Here is how I found the share of Te replaced by Se at which ZnCdTe2 (R3m) has a lattice parameter c of 21.67 Å, to within 0.08 Å. All runs were done with Stillinger-Weber in LAMMPS 22 Jul 2025. Bear in mind that the calculations can be set up at 0, 25, 50, 75 and 100 % and at no other settings.

To begin with I tried 25 %, which gave 21.48 Å. Since the result was too low and one point alone gives no direction, I added a run at 0 %, which came out at 21.72 Å.

Since this lies within the tolerance, the search was complete after two runs. Exactly 21.67 Å would lie at about 5.2 %, going by an interpolation between the runs.